The aim is to find the biaxial strain in the (001) plane at which Sr2TiRuO6 (I4/m) has a density of 5.85 g/cm³, to within 0.01 g/cm³. The runs use PBEsol in Quantum ESPRESSO 7.5. The settings available for the runs are -1.6, -0.8, 0, +0.8 and +1.6 %, and no others.

The search opens with a run at 0 %, which gives 5.92 g/cm³. So far the result is too high. We know that stretching a crystal usually lowers its density, so the next run uses +1.6 %. It gives 5.79 g/cm³. Following a straight line through the two latest results, the target should lie near +0.86 %. The run at +0.8 %, the nearest setting, gives 5.85 g/cm³. That result is close enough to the target of 5.85 g/cm³, and we stop after three runs.